PET-OMat-S calculations with UPET 0.3.1 locate the biaxial strain in the (001) plane giving Si13Ge3 (Pm) a volume per atom of 21.21 Å³ (tolerance 0.05 Å³). Calculations are available only at -1.5, -0.75, 0, +0.75 and +1.5 %.

A first calculation at 0 % yields 20.95 Å³.

With the value too low, the next step follows from physics: stretching a crystal usually gives it more volume. Hence +0.75 %, giving 21.20 Å³. This is within tolerance, and the search ends.